Screening crystals of space group R3m that contain chlorine for a target formation energy

Which of 9 crystals of space group R3m that contain chlorine has a formation energy within 0.0300 eV/atom of -0.9338 eV/atom? Candidates are calculated one by one with rev-vdW-DF2 in VASP.

The table lists the volume per atom of each candidate, taken from earlier calculations.

\begin{tabular}{lr}
\hline
candidate & volume per atom (Å³) \\
\hline
AgBiPCl & 23.5 \\
NiICl & 24.0 \\
Ga2PCl & 25.5 \\
AgPNCl & 15.3 \\
BaSnPCl & 31.5 \\
ScInAsCl & 29.3 \\
YbGeBiCl & 28.7 \\
GaInAsCl & 29.0 \\
Mg2PCl & 26.2 \\
\hline
\end{tabular}

The candidates are crystals of space group R3m that contain chlorine. For such crystals of space group R3m that contain chlorine, earlier results link a larger volume per atom with a lower formation energy in most cases. The choice relies on this link.

Starting with AgBiPCl, the result is -0.2543 eV/atom. The value exceeds the target, so the search moves to a larger volume per atom. BaSnPCl, at 31.5 Å³, gives -1.2398 eV/atom. On a linear estimate, the target corresponds to a volume per atom of about 29.0 Å³. Among the candidates not yet tried, GaInAsCl is closest with 29.0 Å³. Its result is -0.3948 eV/atom. Joining the two most recent results by a straight line indicates a volume per atom of about 30.6 Å³. Among those left, ScInAsCl (29.3 Å³) lies nearest and gives -0.9265 eV/atom. This crystal meets the target, which ends the search.